Calculations with PBEsol in VASP are used to find, among 12 crystals that contain hafnium, a crystal with a formation energy of -1.5828 eV/atom, within 0.1000 eV/atom. The candidates are treated one at a time.

The mean nearest-neighbour distance of each candidate is known from earlier calculations and is listed in the following table.

```
candidate          structure  mean nearest-neighbour distance (Å)
HfVSi2                  Pmmm                                 2.62
HfAgSn          half-Heusler                                 2.85
Zr3HfS8                   P1                                 2.52
Hf3N4                  Fd-3m                                 2.10
HfBe2Co              Heusler                                 2.45
HfTiO4                  Pmmn                                 1.98
ZrHf2Pb3O9              Amm2                                 2.10
Hf6AlSiC4              P-6m2                                 2.35
LaScHf2O7               C2/c                                 2.01
Zr3Hf3O2                P321                                 2.23
Ba2ZrHf3Sn2O12            Cm                                 2.15
Na2Hf3Cl8                R3m                                 2.58
```

In selecting candidates, use is made of the observation, based on earlier results for crystals that contain hafnium, that a larger mean nearest-neighbour distance is mostly associated with a higher formation energy. As the first candidate, Hf3N4 is calculated, yielding a formation energy of -1.7930 eV/atom. Since the result falls short of the target, the next candidate is chosen with a larger mean nearest-neighbour distance. This is Ba2ZrHf3Sn2O12, with a mean nearest-neighbour distance of 2.15 Å, and its calculation yields -3.0246 eV/atom. With Ba2ZrHf3Sn2O12, the result diverged from the target in spite of the rule of thumb, which suggests that more than the mean nearest-neighbour distance is involved. To raise the result, a candidate with a larger mean nearest-neighbour distance is selected, namely Zr3HfS8 (2.52 Å). It yields -1.5637 eV/atom. The result matches the target of -1.5828 eV/atom within the tolerance, so this crystal is identified as the one sought.